Question: which share of Ga replaced by Al gives Ga4BAs5 (R3m) a volume per atom of 20.804 Å³, within 0.070 Å³? It is answered by runs with GFN1-xTB in tblite 0.8.0. The setting must be one of 0, 25, 62.5 and 75 %, as no other runs are possible.

At 25 %, the first run gives 21.652 Å³. The result lies above the target. To find the direction, a second run is made at 62.5 %: 20.995 Å³.

Drawing a straight line through the last two results puts the target at about 73 %, so 75 % is run next and gives 20.780 Å³. Since this lies within the tolerance of the target value, no further runs are needed.